The minimum direct gap across crystals that contain antimony and the search for a target value

The study searches 10 crystals that contain antimony for one with a minimum direct gap of 1.194 eV, within 0.070 eV. We compute the minimum direct gap for one candidate after another, using G0W0@r2SCAN in VASP 6.6.1. The crystal structures stem from an earlier r2SCAN relaxation.

Each candidate comes with a known mean atomic mass, listed below.

```json
[
  {"candidate": "AlIn6Sb7", "structure": "R3", "mean atomic mass (u)": 112},
  {"candidate": "Al6SbAsP4", "structure": "C222", "mean atomic mass (u)": 40},
  {"candidate": "B7Sb2As2P3", "structure": "R3m", "mean atomic mass (u)": 40},
  {"candidate": "B3Sb2As", "structure": "P3m1", "mean atomic mass (u)": 58},
  {"candidate": "GaSbO4", "structure": "C2/m", "mean atomic mass (u)": 43},
  {"candidate": "Cs2Mg2SbP", "structure": "P4mm", "mean atomic mass (u)": 78},
  {"candidate": "PtSbAs", "structure": "P2_13", "mean atomic mass (u)": 131},
  {"candidate": "BeSnSb2", "structure": "I-42d", "mean atomic mass (u)": 93},
  {"candidate": "Sr2Sb2S3O2", "structure": "C2/m", "mean atomic mass (u)": 61},
  {"candidate": "B5SbAs4", "structure": "R3m", "mean atomic mass (u)": 48}
]
```

The choice follows a trend in earlier results for crystals that contain antimony: a higher mean atomic mass usually comes with a smaller minimum direct gap.

Our first calculation, on Cs2Mg2SbP, returns 2.053 eV. Since the value lies above the target, we choose a higher mean atomic mass and calculate AlIn6Sb7 (112 u), which gives 0.526 eV. From a linear estimate, the target lies at a mean atomic mass of about 97 u. Among the candidates left, BeSnSb2 is closest with 93 u, giving 0.779 eV. After three runs, the search ends without a match. The results so far and the search rule place the mean atomic mass of the wanted crystal between 78 u and 93 u, yet none of the untried candidates falls in that range. The closest result belongs to BeSnSb2, at 0.779 eV.